**Target electron affinity for KLi2PS4 (I-42m): search over thickness of a film with (100) faces**

For KLi2PS4 (I-42m), the thickness of a film with (100) faces giving an electron affinity of 2.8 eV within 0.1 eV is located by calculations with PBEsol in SIESTA. The crystal structures had been relaxed beforehand with PBE. Runs can be performed at 6.5, 9.8, 13 and 16.3 Å, and at no other setting.

A first calculation at 16.3 Å gives 3.3 eV. The first run used the extreme setting at one end of the available range, and its value was already too high. Only settings on one side of it could therefore bring the value down, and the next run used 13 Å, which gave 3.2 eV.

The last step went in the right direction but not far enough. The next run, further on at 9.8 Å, gives 3.1 eV. The result approached the target without reaching it. The next run, at 6.5 Å, continues in that direction and gives 2.8 eV. The deviation from the target is within the tolerance. The search therefore ends.